Share of Cu replaced by Ag and the density of states near the Fermi level of CuRu (R-3m)

Calculations with PBE in FLEUR MaX-R8.1 show at which share of Cu replaced by Ag the density of states near the Fermi level of CuRu (R-3m) comes to 1.163 states/eV per atom, within 0.009 states/eV per atom. The geometries come from an earlier relaxation with PBEsol. The calculations can be done at 0, 25, 50, 75 and 100 % only.

The first run, at 100 %, gives 1.255 states/eV per atom. The search started from an extreme setting. That run gave a value that was too high. All remaining settings therefore lie on one side. The next choice was 75 %, which gave 1.213 states/eV per atom. Drawing a straight line through the last two results gives about 45 %. The run at 50 %, the nearest setting, yields 1.169 states/eV per atom. This meets the target of 1.163 states/eV per atom within the tolerance. The search ends after three runs.

The table shows the full set of runs in their original order.

```
share replaced (%)  DOS within 0.4 eV of the Fermi level (states/eV per atom)
100                                                                     1.255
75                                                                      1.213
50                                                                      1.169
```